PBEsol calculations in VASP 6.6.1 are used to find the biaxial strain in the (001) plane that gives Sc3AlN4 (I4/mmm) a volume per atom of 10.51 Å³. A result within 0.01 Å³ counts as a match. No setting other than -0.5, 0, +0.5 and +1 % is open for a run.

The first run, at 0 %, gives 10.58 Å³. So far the result is too high. Since stretching a crystal usually gives it more volume, the search moves to -0.5 %. The value there is 10.51 Å³. This is within the tolerance of the target. The search ends.